Here is how I looked for the biaxial strain in the (0001) plane that brings the volume per atom of KLiNb2O6 (R3m) to 15.131 Å³, within 0.060 Å³. All runs used SCAN in VASP 6.6.1. The setup allows runs at -1.6, -0.8, 0 and +0.8 %, but not at any other setting.

The run at 0 % came first, with 15.260 Å³. With the current value too high, and given that stretching a crystal usually gives it more volume, the sensible next step was -0.8 %. It produced 14.978 Å³. Neither of the adjacent settings -0.8 % and 0 % gets within the tolerance, although 15.131 Å³ lies between what they give. The best of them is 0 %, with 15.260 Å³. By linear interpolation the target would be reached at about -0.37 %, which is not one of the available settings.